Which strain along [010] under uniaxial stress brings Si2GeSnO8 (P2/m) to the target minimum direct gap?

Using PBE in VASP 6.6.1, we look for the strain along [010] under uniaxial stress at which Si2GeSnO8 (P2/m) has a minimum direct gap of 1.99 eV, give or take 0.01 eV. The workflow supports runs at 0, +1, +2 and +3 % and at no other settings.

The starting point is 0 %, with a result of 2.12 eV. A first run at the outermost setting gave a value that was too high. The only way to go from there is toward the other end, so we tried +2 % next and got 1.99 eV. That is within the tolerance, so the search stops here.